Locating the biaxial strain in its plane that gives WSeS (single layer) a chosen minimum direct gap

For WSeS (single layer), the question is which biaxial strain in its plane gives a minimum direct gap of 2.083 eV, to within 0.030 eV. It is answered with GFN1-xTB calculations in tblite 0.8.0. Calculations are restricted to -2, -1, 0, +1 and +2 %, with no values in between.

First run: 1.788 eV at +2 %. An extreme setting was tried first and gave too low a value. The remaining options all lie on one side, so +1 % comes next: 1.936 eV.

By a linear estimate the target lies at about 0.0 %. The nearest setting is 0 %, and it returns 2.101 eV. That is close enough to 2.083 eV, and the search finishes here.